**Finding the biaxial strain in the (001) plane that gives Mg2SO (P4/mmm) a chosen in-plane stress**

The aim is to find the biaxial strain in the (001) plane at which Mg2SO (P4/mmm) has an in-plane stress of −1.1 GPa, within 0.2 GPa. The runs were made with PBEsol in VASP. Calculations can be run only at the settings -1, -0.5, +0.5 and +1 %, so the answer has to be taken from among these values.

At +0.5 %, the first run yields 1.1 GPa. It is known that more stretching needs more tensile stress. As the value obtained so far is too high, the search moves to −0.5 %, and the result there is −1.1 GPa. Since this falls within the tolerance, the search is complete after two runs.